This search determines the biaxial strain in the (001) plane that brings the volume per atom of VAg3O4 (C2/c) to 13.95 Å³, within 0.02 Å³. Calculations use PBEsol and are performed in the unnamed code. Runs are available only at the following settings: -2.25, -1.5, -0.75 and 0 %.

The initial calculation at 0 % yields 14.01 Å³. The current result is too high. It is known that stretching a crystal usually gives it more volume. Accordingly, -1.5 % is chosen next. Result: 13.81 Å³. The last two results, joined by a straight line, put the target near -0.45 %. The run is made at -0.75 %, the closest available setting, and gives 13.91 Å³. Between -0.75 % and 0 %, two neighbouring settings, the computed value passes through the target of 13.95 Å³. Neither run lies within the tolerance, however. The nearest value, 13.91 Å³, belongs to -0.75 %. A linear fit through both results reaches the target at about -0.45 %.